At which pressure does the change in volume per atom of YS (rock salt) come to -5.1 %, within 0.2 %? Calculations with WC in Quantum ESPRESSO answer this. No values are stored for settings other than 1.5, 3, 4.5 and 6 GPa.

A first calculation at 4.5 GPa yields -3.9 %.
Too high so far. A single point cannot tell which way the value moves, so another run is made at 3 GPa, giving -2.7 %.
A linear estimate from the previous two runs gives about 6.0 GPa. Next comes 6 GPa, the nearest available setting, with -5.1 %.
With the target of -5.1 % met within the tolerance, the search ends.